Determination of the share of O replaced by N that yields a prescribed gap between filled and empty levels in Ga2O3 (C2/m)

A sequence of runs with PBEsol in Quantum ESPRESSO is carried out to identify the share of O replaced by N at which the gap between filled and empty levels of Ga2O3 (C2/m) equals 1.10 eV within 0.09 eV. The settings considered here are restricted to 0, 5.56, 8.33 and 16.67 %.

A first calculation at 8.33 % gives 0.93 eV.

This value is too low, and a single run does not show in which direction to proceed, so a second run is made at 5.56 %. It gives 1.15 eV.

The result is therefore sufficiently close to the target of 1.10 eV, and no further runs were needed.

An exact value of 1.10 eV would correspond, by interpolation between the runs, to roughly 6.19 %.